**Which share of Te replaced by Se gives CdTe (zinc blende) the wanted volume per atom**

This search sought the share of Te replaced by Se giving CdTe (zinc blende) a volume per atom of 31.758 Å³, within 0.300 Å³. All runs used PBE with GPAW. Runs were possible only at 0, 25, 50, 75 and 100 %.

The first run, at 75 %, gave 31.073 Å³. The value was below the target. With a single run the direction was unknown, so a second run followed at 25 %, giving 34.220 Å³.

The target lay between the results at 25 % and 75 %, so the next run was at 50 %, between them. It gave 32.625 Å³. No setting met the tolerance. The target of 31.758 Å³ lay between the results for 50 % and 75 %, two neighbouring settings, but neither result came within the tolerance. The closest was 75 %, at 31.073 Å³. A linear interpolation between the two results reached the target at about 64 %.